A search was undertaken among 10 crystals that contain germanium for a minimum optical phonon frequency of 130 cm⁻¹, within 4 cm⁻¹. Candidates are treated individually, with PET-OMat-S in UPET 0.3.1.

For each candidate, the bulk modulus has been determined in earlier calculations. These values are as follows.

```json
[
  {"candidate": "W3MoSi7Ge (Amm2)", "bulk modulus (GPa)": 205.46},
  {"candidate": "Si4Ge7Sn (Cm)", "bulk modulus (GPa)": 61.73},
  {"candidate": "Ge4SnTe4S (Cm)", "bulk modulus (GPa)": 30.03},
  {"candidate": "CrGeTe2 (P-3m1)", "bulk modulus (GPa)": 52.69},
  {"candidate": "GePb3C2 (Cm)", "bulk modulus (GPa)": 58.06},
  {"candidate": "Ru2SiGe (P2_1/m)", "bulk modulus (GPa)": 192.91},
  {"candidate": "Ir4Si3Ge (Pm)", "bulk modulus (GPa)": 197.50},
  {"candidate": "Zr2Ti2Si3Ge (Pm)", "bulk modulus (GPa)": 135.51},
  {"candidate": "SiGe2Pb3 (P3m1)", "bulk modulus (GPa)": 40.48},
  {"candidate": "HfZn2Ge (P4/mmm)", "bulk modulus (GPa)": 93.53}
]
```

For crystals that contain germanium, a higher bulk modulus has mostly been accompanied by a higher minimum optical phonon frequency in earlier results. This relation is used to direct the search.

The search started from CrGeTe2, for which the calculated minimum optical phonon frequency is 50 cm⁻¹.

The result lies below the target. Accordingly, Ru2SiGe was selected, whose bulk modulus of 192.91 GPa is higher. Its calculation yielded 111 cm⁻¹.

Since the value falls short of the target, the next candidate was chosen with a higher bulk modulus. This is W3MoSi7Ge, at 205.46 GPa, and the result was 128 cm⁻¹.

The result matches the target of 130 cm⁻¹, so this is the crystal that was looked for.